**Finding the biaxial strain in its plane that gives Si2AsP (single layer) a target band gap**

We look for the biaxial strain in its plane that brings the band gap of Si2AsP (single layer) to 1.86 eV, allowing a deviation of 0.02 eV. Each run uses PBE in CP2K. Keep in mind that the crystal can be computed at 0, +1, +2 and +4 % only.

The first run, at 0 %, gives 1.90 eV.

Next comes +2 %, which gives 1.70 eV. It is chosen because the first run, made at the extreme setting, gave a value that was too high, so only settings on the opposite side are left to try.

The results at 0 % and +2 % enclose the target. A run at +1 %, in between, gives 1.80 eV.

Between the neighbouring settings 0 % and +1 % the result passes the target of 1.86 eV, but neither of them lands within the tolerance. Of the two, 0 % comes closest, giving 1.90 eV. Drawing a straight line between the two results, the target would be reached at about +0.4 %.